Among 10 crystals of space group I4/mmm that contain nitrogen, the aim is to find one with a mean nearest-neighbour distance of 2.1933 Å, within 0.0080 Å, calculating one candidate at a time with r2SCAN in the unnamed plane-wave code.

Listed below is the mean atomic mass of each candidate, which is already known.

```
candidate,mean atomic mass (u)
Hf4CN2,108
Zr2TiN3,45
Ti2MoCN2,39
Zr4CN2,58
CrN,33
Ti4CN2,33
Zr3C2N,52
Sc4GaN5,32
Sc2InN3,41
Sc4InN5,36
```

Among crystals of space group I4/mmm that contain nitrogen, a higher mean atomic mass has mostly gone with a larger mean nearest-neighbour distance in earlier results, and the choice of candidates follows this.

1. With Ti4CN2 as the first candidate, the result is 2.0781 Å.
2. Too low a result points to a higher mean atomic mass, and Zr4CN2, at 58 u, is calculated next, yielding 2.2700 Å.
3. From a straight line through the last two points, a mean atomic mass of about 48 u should meet the target. The nearest candidate left is Zr2TiN3, at 45 u, giving 2.1905 Å.

With this result inside the tolerance, the search among crystals ends after three runs.